We next determine the biaxial strain in the plane normal to [001] that gives YN (rock salt) an energy above the undeformed crystal of 3.9 meV/atom, within 1.0 meV/atom, through a series of r2SCAN calculations in the unnamed plane-wave code. Runs are available at +0.5, +1, +1.5, +2, +2.5 and +3 % and at no other settings.

At +1.5 %, the starting point, the result is 7.3 meV/atom.

The value so far is too high. Since the energy rises as the crystal is deformed further, the next run moved to +0.5 %, which gave 0.8 meV/atom.

The runs at +0.5 % and +1.5 % bracket the target. At +1 %, in between them, we obtain 3.3 meV/atom.

The result falls within the tolerance, so this setting is the one we keep.